## Dependence of the strain normal to the plane of ScFeAu2O4 (C2/m) on biaxial strain in the (001) plane

For ScFeAu2O4 (C2/m), the biaxial strain in the (001) plane was sought at which the strain normal to the plane equalled −0.7 % to within 0.1 %. The strain normal to the plane was calculated with SevenNet-0 using SevenNet. The calculations were restricted to -1, -0.5, +0.5 and +1 %, and no other settings were available.

A first calculation was carried out at −1 % and gave 0.7 %. The current value was too high, and because a crystal that is stretched in a plane usually gets thinner across it, the search turned to the side this implied. At +0.5 % the result was −0.3 %. The last two results, joined by a straight line, pointed to roughly +1.10 %. Since +1 % was the nearest available setting, the run was made there, giving −0.7 %. This met the target of −0.7 % within the tolerance, and no further runs were made.